We look for the biaxial strain in the (111) plane at which the strain normal to the plane of RuGe (P2_13) reaches 0.68 %, within 0.10 %, using PBE in GPAW 26.7.0. We can run at -2, -1, +1 and +2 % only.

At −2 %, the first result is 1.36 %. The value so far is too high. Since a crystal that is stretched in a plane usually gets thinner across it, the next run uses −1 %, which gives 0.65 %.

The target of 0.68 % is thus met within the tolerance after two runs. An interpolation between runs gives about −1.04 % for exactly 0.68 %.